Task: find the biaxial strain in its plane at which the film height of Hf3TiS8 (single layer) reaches 3.00 Å within 0.01 Å, using MACE-MPA-0+D3(BJ) calculations in MACE. Runs can be made at -2, -1, 0, +1 and +2 % only.

A first run at 0 % yields 2.98 Å. The value falls short of the target. A second run at +2 %, to find the direction, gives 2.92 Å.

Drawing a straight line through the last two results gives roughly -0.7 %. The closest setting, -1 %, yields 3.00 Å. This lies within the tolerance. Done after three runs.

The table lists every run above in order of execution.

```
strain (%)  height (Å)
0                 2.98
2                 2.92
-1                3.00
```